The search covers 10 vanadium-doped crystals. Target: a maximum gap near the Fermi level of 1.0 eV, tolerance 0.1 eV. Each candidate is calculated separately with rev-vdW-DF2 in VASP. Candidate distances to the site's neighbours from earlier calculations are tabulated below.

```
candidate	crystal structure	defect	mean distance to neighbours (Å)
CrInCl2O2	Pmm2	V-doped, cell of 24 atoms	2.06
WMoTe4	P-6m2	V-doped, cell of 24 atoms	2.69
WMoO6	Pm	V-doped, cell of 32 atoms	1.85
MoO3	P2_1/m	V-doped, cell of 32 atoms	1.80
MoTe2	P6_3/mmc	V-doped, +1% biaxial strain in the (0001) plane, cell of 24 atoms	2.70
MnPS3	C2/m	V-doped, cell of 30 atoms	2.50
WMoS4	P-6m2	V-doped, cell of 24 atoms	2.35
WMoTe2Se2	P3m1	V-doped, cell of 24 atoms	2.60
WMoTeSe3	P3m1	V-doped, cell of 24 atoms	2.58
WMoSe2S2	P-6m2	V-doped, cell of 24 atoms	2.38
```

Guide for vanadium-doped crystals: a larger distance to the site's neighbours mostly means a smaller maximum gap near the Fermi level, according to earlier results. Candidate 1: V-doped MnPS3. Result: 0.8 eV. The last value is too low. Moving to a smaller distance to the site's neighbours, the next candidate is V-doped WMoS4, with 2.35 Å. It gives 0.8 eV. The result is below the target, so the next candidate has a smaller distance to the site's neighbours: V-doped CrInCl2O2, at 2.06 Å. It gives 0.2 eV. Against the rule of thumb, V-doped CrInCl2O2 moved the result away from the target. The distance to the site's neighbours does not determine the outcome alone. The search goes on. To raise the value, a crystal with a smaller distance to the site's neighbours is taken: V-doped MoO3, at 1.80 Å. Its result is 1.3 eV. A straight line through the last two results places the target at a distance to the site's neighbours of about 1.87 Å. Of the remaining candidates, V-doped WMoO6 is nearest, at 1.85 Å, and gives 1.0 eV. This crystal meets the target of 1.0 eV within tolerance. The search ends after five runs.